# Finding the biaxial strain in the (001) plane at which HgTe (zinc blende) reaches a target density

Target: a density of 7.98 g/cm³ (tolerance 0.01 g/cm³) for HgTe (zinc blende), to be reached by adjusting the biaxial strain in the (001) plane. Method PBEsol, code GPAW 26.7.0. The choice of setting is restricted to -4.5, -3, -1.5 and 0 %.

A first calculation at 0 % yields 7.90 g/cm³. The result so far is too low, and stretching a crystal usually lowers its density. This points to -3 %. Result: 8.07 g/cm³.

A straight line through the last two runs reaches the target at about -1.4 %. The nearest available setting is -1.5 %, which gives 7.98 g/cm³. This matches the target within tolerance. Three runs in total.